Among 12 crystals that contain cadmium, we look for one whose minimum direct gap comes to 0.692 eV, with a tolerance of 0.040 eV. We compute the minimum direct gap candidate by candidate, using AM05 in SIESTA 5.4.2. The crystal structures come from an earlier relaxation with PBEsol.

We already know the mean atomic mass of all candidates, as the following table shows.

| candidate | structure | mean atomic mass (u) |
|---|---|---|
| ZnCdSe2 | R3m | 83.9 |
| Cd5HgS6 | Cm | 79.6 |
| Zn7CdO8 | Amm2 | 43.6 |
| CdPbSeS | R3m | 107.7 |
| Zn2CdSeS2 | Imm2 | 64.4 |
| Cd5Se2S3 | Cm | 81.6 |
| Cd3Te2Se | I-4m2 | 111.9 |
| ZnCdHgS3 | Imm2 | 79.1 |
| Cd2SiSnO6 | R3 | 46.8 |
| CdSnO3 | R-3 | 55.8 |
| Mg2ZnCdO4 | Amm2 | 36.3 |
| ZnCdSi2O6 | R3 | 33.0 |

Earlier results for crystals that contain cadmium show that those with a higher mean atomic mass mostly have a smaller minimum direct gap. I use this to guide the choice.

The search opens with Cd2SiSnO6, which gives 1.672 eV.

With the result above the target, we turn to a higher mean atomic mass. The candidate ZnCdSe2 has a mean atomic mass of 83.9 u and gives 0.894 eV.

This is above the target, so we pick a crystal with a higher mean atomic mass next: CdPbSeS, with a mean atomic mass of 107.7 u. It gives 0.972 eV.

Instead of approaching the target, the result for CdPbSeS moves away from it. So the mean atomic mass is only part of the picture, and we carry on. Because the result is too high, we move to a higher mean atomic mass and choose Cd3Te2Se (111.9 u). Its result is 0.712 eV.

The result falls within the tolerance, so this is the crystal the search is after.